The aim is to find the pressure at which SnS2 (CdI2 type) has a band gap of 1.624 eV, within 0.020 eV. The band gap is calculated with LAK in VASP. All calculations start from structures relaxed with PBE+D3(BJ). Calculations are available only at 0, 1.5, 3, 4.5 and 6 GPa.

The first run, at 4.5 GPa, gives 1.550 eV. The value is below the target. Since a single run gives no direction, a second run follows at 1.5 GPa, with 1.741 eV. From a linear estimate through the last two points, the target lies at about 3.3 GPa. The run at the nearest available setting, 3 GPa, gives 1.635 eV. With this result inside the tolerance, the search is complete after three runs.